For TiN (rock salt), the aim is to locate the strain along [111] under uniaxial stress at which the mean nearest-neighbour distance equals 2.1074 Å within 0.0004 Å. The runs below were done with PBEsol in Quantum ESPRESSO. Calculations for this entry are available only at 0, +0.8, +1.6 and +2.4 %.

The search begins at 0 %, where the result is 2.1020 Å.

The value so far is too low, and since stretching a crystal usually moves its atoms apart, the next setting to try is +1.6 %, which gives 2.1075 Å.

This meets the target of 2.1074 Å within the tolerance, and the search is complete.

Between the runs, the value should pass through exactly 2.1074 Å at about +1.571 %.